Looking for the share of Ti replaced by Pd that gives TiO2 (I4_1/amd) a maximum gap near the Fermi level of 3.788 eV (within 0.060 eV). Using G0W0@r2SCAN in VASP 6.6.1. Geometry came from an earlier relaxation with HSE06, not with the method used here. The available settings are 0, 5.56, 10 and 25 %. Nothing in between can be run.

Initial setting 5.56 %. Got 3.235 eV. Too low. One run does not show which way to go. Second run at 0 %: 3.778 eV. This meets the target of 3.788 eV. Done after two runs.